Setting the formation energy of Ti3VO8 (C222) by share of Ti replaced by Hf

For Ti3VO8 (C222), which share of Ti replaced by Hf gives a formation energy of -3.05 eV/atom within 0.02 eV/atom? Calculations with PBEsol in VASP 6.6.1 answer this. The calculations cover 0, 33.3, 66.7 and 100 %. No other settings are available.

At 66.7 %, the first calculation gives -3.16 eV/atom.

Too low. The direction is not yet known. A probe at 33.3 % gives -3.06 eV/atom.

This is within the tolerance. The search ends after two runs.